Picking a crystal by surface energy from films that contain aluminium

Among 14 films that contain aluminium, I want the one whose surface energy comes to 2.460 J/m² within 0.070 J/m². The surface energy is calculated with PBEsol in SIESTA, candidate by candidate.

The mean nearest-neighbour distance of every candidate is known from earlier calculations. I list them here.

\begin{tabular}{lrrr}
\hline
candidate & crystal structure & film & mean nearest-neighbour distance (Å) \\
\hline
AlRu(110) & CsCl type & 8.4 Å & 2.57 \\
Al5CoNi4(110) & P4/mmm & 6.0 Å & 2.43 \\
Al5Co(001) & P2/m & 13.0 Å & 2.58 \\
AlCoCu(110) & half-Heusler & 7.7 Å & 2.36 \\
InAlSb2(11-20) & R3m & 6.7 Å & 2.72 \\
Al2NiRh(110) & P4/mmm & 4.2 Å & 2.49 \\
LaAlGe(110) & I4\_1md & 4.6 Å & 2.69 \\
Al2RuN3(010) & Pmmn & 4.2 Å & 2.01 \\
Li9Al4(001) & C2/m & 15.5 Å & 2.70 \\
Al2BiAs(11-20) & R3m & 6.4 Å & 2.55 \\
LiAlO2(11-20) & R-3m & 9.8 Å & 1.91 \\
InAlN2(10-10) & R-3m & 5.4 Å & 1.97 \\
Al2In(10-10) & CdI2 type & 8.0 Å & 2.78 \\
TaAlNiRu(110) & P4mm & 8.4 Å & 2.52 \\
\hline
\end{tabular}

I go by a trend from earlier results for films that contain aluminium: the ones with a larger mean nearest-neighbour distance mostly have a lower surface energy.

1. The first crystal I calculate is InAlSb2(11-20), with a surface energy of 0.569 J/m².
2. Too low, so next a crystal with a smaller mean nearest-neighbour distance: InAlN2(10-10), at 1.97 Å. It gives 2.099 J/m².
3. The result is too low. Next is LiAlO2(11-20), with a mean nearest-neighbour distance of 1.91 Å, which is smaller. It gives 2.447 J/m².

This crystal meets the target of 2.460 J/m², and the search is over.